### On the pressure required for a given density of LiNbO3 (R-3c)

The question is at which pressure the density of LiNbO3 (R-3c) reaches 4.635 g/cm³, within 0.020 g/cm³. I approached it with SevenNet-0+D3(BJ) calculations in SevenNet 0.13.0. It should be said that the calculations are restricted to 0, 4, 8 and 16 GPa.

At 0 GPa, the calculation gives 4.515 g/cm³. At this point the result is too low. It is known that pressure raises the density, so the search moves to 4 GPa. This gives 4.642 g/cm³. This lies within the tolerance, so the search ends here. If one interpolates between the runs, a value of exactly 4.635 g/cm³ corresponds to about 3.78 GPa.